Target: a volume per atom of 12.163 Å³ for BaCaTi2O6 (Amm2), with a tolerance of 0.030 Å³. The setting to vary is the biaxial strain in the (001) plane, and the calculations use PET-OMAD-S in UPET. The settings available for the runs are -1, 0, +1 and +2 %, and no others.

First setting: +1 %. Result: 12.257 Å³. So far the result is too high. We know that stretching a crystal usually gives it more volume, so the next run uses -1 %. It gives 11.930 Å³. Following a straight line through the two latest results, the target should lie near +0.4 %. The run at 0 %, the nearest setting, gives 12.091 Å³. No setting meets the tolerance. The target 12.163 Å³ falls between 0 % and +1 %, two neighbouring settings, and the closer of the two is 0 % at 12.091 Å³. Interpolating linearly between them gives about +0.4 %.